The question here is at which biaxial strain in the (11-20) plane the volume per atom of In3Ni2 (P-3m1) comes within 0.030 Å³ of 17.997 Å³. I answered it with r2SCAN calculations in the unnamed plane-wave code. The answer has to come from runs at -1, 0, +1 and +2 %, as I cannot run at any other setting.

My first run was at 0 %, and the result is 17.594 Å³. So far the value is too low. Since stretching a crystal usually gives it more volume, I moved to +1 %, which gives 17.796 Å³. The linear estimate from the last two runs is about +2.0 %. I used +2 %, the nearest setting available, and it gives 18.000 Å³. That result lies close enough to the target of 17.997 Å³, and the search stops after three runs.